Worked solution: a target effective electron mass among crystals of space group P3m1 that contain chlorine

Question: which of these 10 crystals of space group P3m1 that contain chlorine reaches an effective electron mass of 0.237 mₑ, within 0.010 mₑ? I answer it by calculating candidates one by one with PBEsol in VASP.

Earlier calculations give the band gap of each candidate, as listed below.

```
candidate   band gap (eV)
CuAgBrCl              0.3
Sr2SbCl               1.2
Cu2BrCl               0.5
Ca2BiCl               0.9
Mg2AsCl               1.2
Ag2ICl                0.8
LuCuNCl               1.5
Ca2PCl                1.9
NaAgBrCl              1.9
Na2LiBr2Cl            4.3
```

Earlier results for crystals of space group P3m1 that contain chlorine show that those with a larger band gap mostly have a larger effective electron mass. I use this to choose the next candidate.

I start with Sr2SbCl, whose effective electron mass comes out as 0.282 mₑ. The value is too high, so the next candidate is Ca2BiCl, with a smaller band gap of 0.9 eV. It yields 0.233 mₑ. This crystal meets the requirement, and the search ends.